**Matching a target formation energy within a set of crystals of space group P1**

The task is to find, among 12 crystals of space group P1, a crystal with a formation energy of −2.2149 eV/atom within 0.0900 eV/atom. We calculate one candidate after another with PBE, using CP2K. Earlier calculations supply the mean nearest-neighbour distance for all candidates, and I list them here.

```
candidate	mean nearest-neighbour distance (Å)
Al2Ga4As3P3	2.4154
PtSi3P2	2.3008
GeSnSb4S8	2.4730
Ba3GeSnB6O16	1.6240
ZrTiSi2N4O2	1.7265
ZrSnTeS3	2.4872
Si2As3PO14	1.6754
Al3Ga2InAs6	2.4979
Zr2HfTiO8	1.9979
GeSnSb4Te8	2.8796
CdSiGeSnO7	1.7781
Ru2Os2GeSn3	2.5893
```

Earlier results for crystals of space group P1 show that those with a larger mean nearest-neighbour distance mostly have a higher formation energy. I use this to guide the choice.

Our first calculation treats Zr2HfTiO8 and gives a formation energy of −3.3580 eV/atom.

The value falls short of the target. We therefore try GeSnSb4S8, which has a larger mean nearest-neighbour distance of 2.4730 Å, and obtain −0.1989 eV/atom.

We fit a straight line to the last two results and obtain a mean nearest-neighbour distance of about 2.1698 Å for the target. The closest remaining candidate, PtSi3P2 with 2.3008 Å, gives −0.4252 eV/atom.

For the target of −2.2149 eV/atom, the rule and the results so far narrow the mean nearest-neighbour distance to the range between 1.9979 Å and 2.3008 Å. None of the remaining candidates lies in that range, so the search finds no crystal. Zr2HfTiO8's value of −3.3580 eV/atom is the closest I obtain.